Among 12 films with (110) faces, a crystal with an electron affinity of 4.6 eV (tolerance 0.1 eV) is sought. Candidates are calculated one after the other with PBE using CP2K. The geometries used here had been relaxed with r2SCAN.

In the following table, the band gap known from earlier calculations is shown for each candidate.

\begin{tabular}{lrrr}
\hline
candidate & crystal structure & film & band gap (eV) \\
\hline
Al7As5P2(110) & – & 14 Å, P at the surface & 0.865 \\
Rb2SiF6(110) & Fm-3m & 12.2 Å & 6.644 \\
Al7Sb2As5(110) & – & 14 Å, Sb at the surface & 0.390 \\
LiF(110) & rock salt & 4.3 Å & 5.739 \\
LiMgAs(110) & half-Heusler & 4.4 Å & 1.667 \\
Si3Ge(110) & Cmcm & 6.3 Å, H-capped & 1.520 \\
Li2SiO3(110) & Cmc2\_1 & 4.6 Å & 4.131 \\
LuPO4(110) & I4\_1/amd & 9.6 Å & 4.669 \\
YAuSn(110) & half-Heusler & 4.7 Å & 0.401 \\
ZrHfO4(110) & I4\_1/a & 7.1 Å & 3.655 \\
InAgS2(110) & I-42d & 6.3 Å & 1.593 \\
SiO2(110) & C222\_1 & 4.4 Å & 5.551 \\
\hline
\end{tabular}

Earlier results for films with (110) faces show that a larger band gap mostly goes with a smaller electron affinity. This is used to guide the choice of candidates.

For InAgS2(110), the first candidate, an electron affinity of 4.3 eV is calculated. As the value lies below the target, Al7As5P2(110) is selected, having a smaller band gap of 0.865 eV. It gives 4.6 eV. This is the crystal that was sought, and the search ends after two runs.